Which pressure gives CaF2 (fluorite) a volume per atom of 13.3 Å³, allowing 0.1 Å³? The answer comes from calculations with PBE, run in VASP. Runs can only be done at 0, 4, 8 and 16 GPa. Nothing in between is available.

The first run, at 0 GPa, gives 14.0 Å³.

The value so far is too high. Since pressure lowers the volume per atom, the next run moves to 4 GPa, which gives 13.4 Å³. This lies within the tolerance, and the search ends.